Electron affinity of AlInP2 (R3m) and the thickness of a film with (11-20) faces required for a given value

Calculations with rVV10 in VASP 6.6.1 are carried out at several values of the thickness of a film with (11-20) faces until the electron affinity of AlInP2 (R3m) lies within 0.020 eV of 4.125 eV. The geometries were taken from an earlier relaxation with PBE. The settings open to calculation are restricted to 4, 8.1, 12.1 and 16.2 Å.

At 4 Å, the starting point, the result is 3.797 eV. The search began at the end of the range. That first value was too low. So the remaining settings all lie on one side. Next comes 8.1 Å, which gives 4.128 eV. The result meets the target within the tolerance, and the search stops here, after two runs.